Among 9 crystals of three elements, the aim is to find one whose maximum zone-centre phonon frequency without LO shift equals 527.7 cm⁻¹ to within 20.0 cm⁻¹. Candidates are calculated one after another with SCAN in VASP. For all candidates, the mean atomic mass is already available, as listed below.

```
candidate                  mean atomic mass (u)
SrZrO3 (cubic perovskite)                 45.37
ScAlN2 (P4/mmm)                           24.99
YAlO3 (P3m1)                              32.78
In2SbP (P-4m2)                            95.59
Al2SbAs (P-4m2)                           62.66
Ge2SeS (Pmm2)                             64.07
HfNiSi (half-Heusler)                     88.42
HfSnO3 (P4mm)                             69.04
TiNiSn (half-Heusler)                     75.09
```

Within crystals of three elements, earlier results link a higher mean atomic mass to a smaller value of maximum zone-centre phonon frequency without LO shift in most cases. The candidates are chosen accordingly.

The first candidate is ScAlN2, with a maximum zone-centre phonon frequency without LO shift of 660.6 cm⁻¹. The result lies above the target. The search therefore moves to SrZrO3, whose mean atomic mass is higher at 45.37 u, and obtains 584.6 cm⁻¹. From a linear estimate, the target corresponds to a mean atomic mass of about 60.63 u. The search continues with Al2SbAs, whose mean atomic mass of 62.66 u is nearest, and obtains 369.0 cm⁻¹. The search ends without a match. According to the results obtained and the rule guiding the search, the wanted crystal should have a mean atomic mass between 45.37 u and 62.66 u, yet no candidate still untried falls in this range. The nearest value, 584.6 cm⁻¹, belongs to SrZrO3.